# Shear strain between [100] and [010] and the band gap of GaAlSb2 (Pmc2_1)

Target: a band gap of 0.603 eV (within 0.010 eV) for GaAlSb2 (Pmc2_1). The shear strain between [100] and [010] is varied and each setting is calculated with MS2 in GPAW. Before these calculations, all structures had been relaxed with PBE. The entries for this crystal cover 0, +1.8, +3.6 and +5.4 % and no other settings.

The first run, at 0 %, gives 0.729 eV.

A value above the target at the end of the range leaves only one direction open. The run with +3.6 % comes next and gives 0.607 eV.

This satisfies the tolerance. No more settings are tried.